The target is a work function of 3.51 eV for HfTaCN (R3m), to within 0.02 eV. The setting varied is thickness of a film with (11-20) faces, and each run uses PBEsol in GPAW 26.7.0. Calculations are available only at the following settings: 4.7, 6.3, 7.9 and 9.5 Å.

At 4.7 Å, the starting point, the result is 3.92 eV. Too high a value at the very first setting, which lies at one end of the range, leaves settings on one side only. Of these, 6.3 Å is tried next and gives 3.76 eV.

A further step in the same direction, to 9.5 Å, returns 3.52 eV. With that, the result lies within the tolerance, and the search stops after three runs.